# Target maximum zone-centre phonon frequency without LO shift in crystals of space group P2_1

Candidates: 11 crystals of space group P2_1. Target maximum zone-centre phonon frequency without LO shift 828.41 cm⁻¹ ± 100.00 cm⁻¹. One calculation per candidate, PET-OMAD-S, UPET. Known values of mean nearest-neighbour distance from previous calculations, per candidate:

| candidate | mean nearest-neighbour distance (Å) |
|---|---|
| ZnH4SN2 | 1.33 |
| Mg2SiGeN4 | 1.85 |
| CdAgIrSn | 2.67 |
| WMoGe2 | 2.49 |
| WMoO6 | 1.78 |
| ZnH4SeN2 | 1.34 |
| Ca2YInTe5 | 2.95 |
| ZrMoO4 | 2.03 |
| HfWO4 | 2.03 |
| GaRu2P | 2.33 |
| HfSnS4 | 2.50 |

Earlier results for crystals of space group P2_1 show that a larger mean nearest-neighbour distance mostly goes with a lower maximum zone-centre phonon frequency without LO shift. This guides the choice of candidates here.

First candidate: WMoO6. Maximum zone-centre phonon frequency without LO shift: 1002.95 cm⁻¹. Too high, so the search moves to a larger mean nearest-neighbour distance. Mg2SiGeN4, with 1.85 Å, gives 885.33 cm⁻¹. That meets the target of 828.41 cm⁻¹, so this crystal is the one looked for. Stopped after two runs.